At which pressure does the minimum direct gap of AlGa2N3 (P3m1) reach 2.52 eV, within 0.02 eV? Calculations with PBEsol in Quantum ESPRESSO are used to find it. Runs are possible at 0, 3, 6, 9 and 12 GPa only.

A first calculation at 0 GPa yields 2.34 eV. Too low at the extreme setting, so the next run moves inward. At 6 GPa the result is 2.53 eV.

This is within the tolerance, and the search ends after two runs. Exactly 2.52 eV corresponds to roughly 5.68 GPa, interpolated between the runs.